Among 8 crystals of space group P4/nmm that contain fluorine, we look for one with an effective electron mass of 0.331 mₑ within 0.010 mₑ. The effective electron mass is calculated for one candidate at a time with PBEsol in FLEUR MaX-R8.1. The minimum direct gap of each candidate is known from earlier calculations. The values are listed below.

\begin{tabular}{lr}
\hline
candidate & minimum direct gap (eV) \\
\hline
BaIF & 3.8 \\
BaCuSF & 1.5 \\
BaCuTeF & 0.8 \\
LaSF & 1.3 \\
SrZnAsF & 0.7 \\
BaClF & 5.2 \\
BaCuSeF & 1.3 \\
SrZnPF & 0.8 \\
\hline
\end{tabular}

Earlier results for crystals of space group P4/nmm that contain fluorine show that those with a larger minimum direct gap mostly have a larger effective electron mass. This guides the choice among the candidates.

Candidate 1 is BaIF. Its effective electron mass is 0.464 mₑ. Since the value is too high, LaSF is taken next for its smaller minimum direct gap of 1.3 eV. The result is 0.447 mₑ. Too high a result calls for a smaller minimum direct gap. The candidate SrZnAsF, at 0.7 eV, gives 0.222 mₑ. Since the value is too low, BaCuTeF is taken next for its larger minimum direct gap of 0.8 eV. The result is 0.329 mₑ. This crystal is the one that was sought. Its value matches the target of 0.331 mₑ within the tolerance.